# Finding the thickness of a film with (110) faces that gives ZrN (rock salt) a desired mean nearest-neighbour distance

To find out which thickness of a film with (110) faces gives ZrN (rock salt) a mean nearest-neighbour distance of 2.1688 Å, within 0.0009 Å, we carry out a series of PBEsol calculations in Quantum ESPRESSO. Calculations are available only at the following settings: 6.4, 8, 9.6 and 11.2 Å.

At 9.6 Å, the first run gives 2.2000 Å. Since the result is too high and one point says nothing about the trend, we add a run at 11.2 Å. It gives 2.2083 Å. That moved away from the target. The next run is therefore on the other side, at 6.4 Å, and gives 2.1682 Å. Since this agrees with 2.1688 Å within the tolerance, the search is complete after three runs.